Selection of a crystal by minimum optical phonon frequency from crystals of space group P2_1/c

Which of 11 crystals of space group P2_1/c has a minimum optical phonon frequency of 69.2 cm⁻¹, within 5.0 cm⁻¹? We calculated the minimum optical phonon frequency with PET-OMAD-S in UPET, one candidate at a time.

As a starting point, the table below lists the mean nearest-neighbour distance of each candidate as obtained in earlier calculations.

| candidate | mean nearest-neighbour distance (Å) |
|---|---|
| RuP4 | 2.2157 |
| SrMgTe4 | 2.8947 |
| RuAsS | 2.3252 |
| CaMgTe4 | 2.8601 |
| MgBeSe4 | 2.4388 |
| TaInSe2S2 | 2.4823 |
| CdP4 | 2.2751 |
| LiScTe4 | 2.8211 |
| Ca2ZrSnS6 | 2.5816 |
| FeAsS | 2.2255 |
| Pt2SiGe | 2.4303 |

The choice of candidates was guided by earlier results for crystals of space group P2_1/c, in which a larger mean nearest-neighbour distance mostly goes with a lower minimum optical phonon frequency.

1. For Pt2SiGe, the first candidate, the calculation yields 11.5 cm⁻¹.
2. With the value below the target, the search moved to RuP4, a crystal with a smaller mean nearest-neighbour distance (2.2157 Å), which gives 178.3 cm⁻¹.
3. A straight line through the two most recent results meets the target at a mean nearest-neighbour distance near 2.3561 Å. The nearest remaining candidate, RuAsS with 2.3252 Å, gives 133.6 cm⁻¹.

The search concluded without a match. On the basis of the results obtained and the rule that guided the selection, the desired crystal should have a mean nearest-neighbour distance between 2.3252 Å and 2.4303 Å, but none of the untried candidates falls within this interval. The closest result was that of Pt2SiGe, at 11.5 cm⁻¹.